The minimum direct gap of Zr3HfO8 (P-42m) should come to 4.33 eV, within 0.01 eV. The question is which biaxial strain in the (110) plane achieves this. Runs with PBE in CP2K 2026.2 are used to find out. The geometries were not relaxed in these runs. They had been relaxed with PBEsol before. Only -3, -2, -1 and 0 % can be used. Other settings are not available for runs.

A first calculation at -3 % gives 4.19 eV. The first run used the setting at one end of the range. Its value was too low. Only settings on one side remain. The next run uses -2 %. It gives 4.20 eV. Right direction, too small a step. The search continues at -1 %. It gives 4.26 eV. A straight line through the last two runs reaches the target at about +0.2 %. The nearest available setting is 0 %. It gives 4.33 eV. The target is met. The search ends here, after four runs.